The task is to pick, from 11 crystals of space group P3m1, a crystal whose maximum zone-centre phonon frequency without LO shift is 655.14 cm⁻¹, within 20.00 cm⁻¹. The maximum zone-centre phonon frequency without LO shift is computed with PBEsol in the unnamed plane-wave code, one candidate after another. The bulk modulus values below come from earlier calculations, one for each candidate.

| candidate | bulk modulus (GPa) |
|---|---|
| Al2CuAu | 118 |
| InAuPd2 | 142 |
| HfWN | 263 |
| CdSn2Se2S | 63 |
| Al2InAsP2 | 75 |
| Ta2Nb2CN | 261 |
| TiV3Al2C2 | 174 |
| TiTa3Al2C2 | 191 |
| Zn2Hg2TeSe2S | 54 |
| Hf2VCN2 | 269 |
| Zr2Ta2CN | 202 |

Among crystals of space group P3m1, the earlier results show a trend: a higher bulk modulus mostly comes with a higher maximum zone-centre phonon frequency without LO shift. This tells us where to look. For the first calculation I took Al2CuAu. The result is 339.79 cm⁻¹. The value is below the target. A crystal with a higher bulk modulus is needed, so I took Ta2Nb2CN (bulk modulus of 261 GPa), and it gives 653.00 cm⁻¹. With this result the crystal counts as a match for 655.14 cm⁻¹, and no further candidates need to be checked.